The aim is to determine at which biaxial strain in the (10-10) plane the strain normal to the plane of TaNbCN (R3m) reaches 0.7 %, within 0.1 %. This is addressed with calculations at the PBE level in CP2K. Calculations are available only at -2, -1, +1 and +2 %.

Initially, a run is made at −2 %. It returns 1.4 %. Because a crystal that is stretched in a plane usually gets thinner across it, a value that is too high points to +1 % as the next setting. This run gives −0.6 %. A straight line through the last two runs reaches the target at about −0.9 %. The nearest available setting lies at −1 %, where the result is 0.7 %. With this result inside the tolerance, the search is complete after three runs.